Picking one of the crystals of space group R3 by its mean nearest-neighbour distance

The target is a mean nearest-neighbour distance of 2.56 Å, with a tolerance of 0.03 Å. There are 14 crystals of space group R3 to choose from. We calculate them one at a time, with PBEsol in VASP. The mean atomic mass does not need to be calculated. The table below gives it for every candidate.

```
candidate    mean atomic mass (u)
CrSnBi2O6                   68.47
ZnCdGeSnO6                  46.51
MgZn2O3                     33.84
Mn3TeO6                     38.84
Pt3RuSi3Ge                 105.40
Li4Ta3NbO12                 42.78
Ca2TiSnO6                   34.27
Hg3SeS2                    124.14
YScIn2O6                    45.95
TiZn2SiO6                   30.27
MnCo3Si3Pb                  65.40
AlGa5As4P2                  61.44
AlIn3O6                     46.74
V2CuHO6                     26.24
```

For crystals of space group R3, a higher mean atomic mass mostly goes with a larger mean nearest-neighbour distance. Earlier results show this. It helps us pick the next candidate. Let us begin with Pt3RuSi3Ge. Its mean nearest-neighbour distance is 2.48 Å. This falls short of the target. Next we look for a higher mean atomic mass. We take Hg3SeS2, whose mean atomic mass is 124.14 u. It yields 2.57 Å. This crystal fits. The search is over.